Search among crystals of space group R-3m for a crystal with a prescribed Debye temperature

The search concerned 12 crystals of space group R-3m. A Debye temperature of 323 K, with a tolerance of 20 K, was to be found, and the candidates were calculated one at a time at the PET-OMat-S level with UPET 0.3.1. From earlier calculations, the following values of volume per atom are available for the candidates.

| candidate | volume per atom (Å³) |
|---|---|
| Pb2SeS | 28.518 |
| MnFe2Co | 10.502 |
| Pb5TeSe4 | 31.079 |
| Ga2AsP | 18.369 |
| Zr3Hf2C5 | 12.841 |
| ZnPdO2 | 11.971 |
| SiC | 11.115 |
| TiWSi2 | 16.113 |
| Cu4Pt | 12.819 |
| Ta2Co9Mo | 11.828 |
| RbBiTe2 | 39.952 |
| Co3Ru2Si10 | 13.796 |

Among crystals of space group R-3m, a larger volume per atom has mostly been found together with a lower Debye temperature in earlier results. The choice of the next candidate is guided by this.

A first calculation for SiC gave 1167 K. A result above the target was obtained, so RbBiTe2 was selected, having a larger volume per atom of 39.952 Å³. The calculation gave 153 K. The value falls short of the target. Accordingly, Pb5TeSe4, whose volume per atom is smaller at 31.079 Å³, was calculated next and yielded 175 K. A result below the target was obtained, so Pb2SeS was selected, having a smaller volume per atom of 28.518 Å³. The calculation gave 194 K. Since the last result was too low, a candidate with a smaller volume per atom was taken. For Ga2AsP (18.369 Å³), 295 K was obtained. A linear estimate from the last two results placed the target at a volume per atom of about 15.555 Å³. The nearest candidate left was TiWSi2 (16.113 Å³), which gave 329 K. This crystal is therefore the one that was sought, and the search is ended.